Selecting from crystals that contain zirconium by formation energy

Using PBEsol in CP2K, we calculate the formation energy of 14 crystals that contain zirconium one after the other until one reaches -0.654 eV/atom within 0.100 eV/atom.

The table below lists the volume per atom for every candidate, taken from earlier calculations.

| candidate | structure | volume per atom (Å³) |
|---|---|---|
| ZrWN | P4/nmm | 14.134 |
| ZrTiPb2O6 | I4mm | 13.485 |
| Zr4Ni7Ge6 | Im-3m | 14.471 |
| ZrHfSe2O2 | Pmm2 | 19.597 |
| ZrCu2Au | Heusler | 15.032 |
| SrCaZrTiO6 | F-43m | 12.859 |
| ZrHf3O8 | Cm | 14.220 |
| ZrHf2GeO8 | Pmm2 | 10.738 |
| SrZrO3 | I4/mcm | 13.957 |
| ZrAlCu2 | Heusler | 14.834 |
| ZrSi2SnC2 | Imm2 | 15.713 |
| SrZr2PbO6 | Cmmm | 14.099 |
| Zr6FeTeS | P-6 | 19.399 |
| ZrGeO4 | I-4m2 | 12.690 |

For crystals that contain zirconium, previous results indicate that volume per atom and formation energy mostly rise together, so that a larger volume per atom points to a higher formation energy. This serves as a guide in the search.

We begin with ZrCu2Au, which gives -0.339 eV/atom. Too high a value calls for a smaller volume per atom. With 14.471 Å³, Zr4Ni7Ge6 fits, and its calculation yields -0.650 eV/atom. With this crystal the search reaches its goal. It takes two runs in all.